Target: a minimum direct gap of 1.4 eV, within 0.1 eV. Candidates: 11 crystals that contain arsenic. Method: TPSS in VASP, one calculation at a time. Each candidate has a known formation energy from earlier work. The values are these:

| candidate | formation energy (eV/atom) |
|---|---|
| Cs3SbAsBr9 (P3m1) | -1.24 |
| BaPbAsI (Pmm2) | -0.71 |
| AlInAsP (P3m1) | -0.34 |
| Al2Ga3InAs6 (P3m1) | -0.34 |
| Sb2As2Te5Se (Pm) | -0.06 |
| B6Sb5As (P3m1) | 0.35 |
| Ga4As3P (Pm) | -0.34 |
| CsRbAgAsCl6 (F-43m) | -1.20 |
| Tl3AsSe3 (R3m) | -0.33 |
| AlAs (zinc blende) | -0.49 |
| Al2SbAs (R3m) | -0.27 |

The choice rests on earlier results for crystals that contain arsenic. In these, the minimum direct gap mostly falls as the formation energy rises. Start with Sb2As2Te5Se. Result: 0.4 eV. The value falls short. The choice moves to a lower formation energy: BaPbAsI, at -0.71 eV/atom. It gives 0.9 eV. The result is below the target. So the next pick is CsRbAgAsCl6, with a lower formation energy of -1.20 eV/atom. It gives 2.4 eV. After three runs, no crystal was found. The wanted crystal should have a formation energy from -1.20 eV/atom to -0.71 eV/atom. This follows from the results and from the rule that guided the search. None of the remaining candidates falls in that window. The nearest value came from BaPbAsI: 0.9 eV.